This search asks which pressure gives FeHS2 (Cmcm) a volume per atom of 13.363 Å³, to within 0.060 Å³. Each step is a CHGNet 0.3.0 calculation in the chgnet package. Each candidate setting must come from this list: 0, 3, 6 and 9 GPa.

We start at 9 GPa and obtain 12.699 Å³. So far the result is too low, and physics points the way: pressure lowers the volume per atom. The search therefore tries 3 GPa and obtains 13.393 Å³. This one is within the tolerance, and the search finishes.